Target: a Debye temperature of 201.9 K within 10.0 K, among 11 crystals that contain indium. Each candidate is calculated in turn with SevenNet-l3i5 in SevenNet. Each candidate with its mean atomic mass, known beforehand:

| candidate | mean atomic mass (u) |
|---|---|
| AlGa2In2Sb5 (P1) | 100 |
| InAg2BS4 (I-4) | 59 |
| InAgS2 (R-3m) | 72 |
| Mg3GaInO6 (R3m) | 32 |
| KInSe2 (R-3m) | 78 |
| NaInS2 (Pna2_1) | 50 |
| In2AsN (P-4m2) | 80 |
| InSb (zinc blende) | 118 |
| TiInP2 (P4/mmm) | 56 |
| ZnIn2O4 (spinel) | 51 |
| AlGa3In2N6 (P31m) | 46 |

Among crystals that contain indium, those with a higher mean atomic mass have mostly had a lower Debye temperature in earlier results, which guides the search.

1. For ZnIn2O4, the first candidate, Debye temperature is 419.9 K.
2. Above the target, so a higher mean atomic mass is tried next. AlGa2In2Sb5, at 100 u, gives 182.7 K.
3. Since the result falls short, the next pick has a lower mean atomic mass: KInSe2 at 78 u, yielding 199.0 K.

This crystal is the one looked for, and the search ends here.